I search 13 crystals that contain silicon for a minimum direct gap of 5.11 eV ± 0.20 eV, calculating one candidate after another with RPBE in ABINIT 10.8.3. Structures had been relaxed with PBEsol prior to these runs. Known values of the mean atomic mass for the candidates:

```
candidate         structure  mean atomic mass (u)
TiSiO4                   P2                 23.32
Si7Ge                  Pmm2                 33.65
Si5Sn                  Imm2                 43.19
Si3Sn                   R3m                 50.74
SiGe                   P3m1                 50.36
GeSiO3     cubic perovskite                 29.74
SiPbO3     cubic perovskite                 56.66
SiO2                 rutile                 20.03
Mg2SiO4              spinel                 20.10
Si3GeO8                Pmmm                 23.74
ZrSi3O8                  C2                 25.29
Si3SnO8                  C2                 27.58
SnSiO4                   P2                 35.13
```

I rely on a trend from earlier results for crystals that contain silicon: those whose mean atomic mass is higher mostly have a minimum direct gap that is smaller.

My first run is for SiPbO3. The minimum direct gap is 3.31 eV. Too low. I pick Si5Sn, with a lower mean atomic mass of 43.19 u, and get 0.64 eV. The result of Si5Sn moved away from the target, against the rule of thumb, so the mean atomic mass is not all that counts. Since the value falls short, I move to a lower mean atomic mass and choose Mg2SiO4 (20.10 u). The result is 5.21 eV. The result is close enough to 5.11 eV. I take this crystal as the answer.